Using PBEsol in VASP, we determined the pressure required for the change in volume per atom of V2Sb2P3Cl3 (Pmm2) to equal −1.22 % within 0.20 %. Runs are available at 0.5, 1, 1.5 and 2 GPa and at no other settings.

The search started at 1.5 GPa, where the value obtained was −3.60 %. The value is too low, and one point alone does not indicate the direction of the trend. A second run at 1 GPa gave −2.47 %. A linear estimate based on the last two runs places the target near 0.45 GPa. We therefore calculated at 0.5 GPa, the closest available setting, and obtained −1.26 %. The result is within the tolerance, and no further runs were needed. In total the search took three runs.

The runs set out above are listed again below, in the order in which they were completed.

\begin{tabular}{lr}
\hline
pressure (GPa) & change in volume (\%) \\
\hline
1.5 & -3.60 \\
1 & -2.47 \\
0.5 & -1.26 \\
\hline
\end{tabular}